Tuning the Fermi velocity of Fe (hcp): a search over biaxial strain in the (0001) plane

To find the biaxial strain in the (0001) plane giving Fe (hcp) a Fermi velocity of 3.583 ×10⁵ m/s (tolerance 0.005 ×10⁵ m/s), a series of optB88-vdW calculations was carried out in SIESTA 5.4.2. The settings open to calculation are limited to 0, +0.5, +1 and +1.5 %.

A first run at 0 % yields 3.675 ×10⁵ m/s. A value above the target from the first run, taken at an end of the range, leaves only one direction open. Next in that direction is +0.5 %, with a result of 3.644 ×10⁵ m/s.

A straight line through the last two runs reaches the target at about +1.48 %. The nearest available setting is +1.5 %, which gives 3.581 ×10⁵ m/s. As this is within the tolerance around the target, the search ends.